We sought the biaxial strain in the (111) plane at which the maximum zone-centre phonon frequency without LO shift of ZnO (rock salt) reached 210.06 cm⁻¹ to within 3.00 cm⁻¹, using PBE calculations in VASP. Only the settings -2, -1, 0, +1 and +2 % were accessible to the calculations.

We started at -2 %, which gave 241.73 cm⁻¹. With the first run at one end of the range and its value too high, the remaining settings all lay on one side. We ran 0 % next and obtained 210.43 cm⁻¹. It was within the tolerance, so the search stopped there.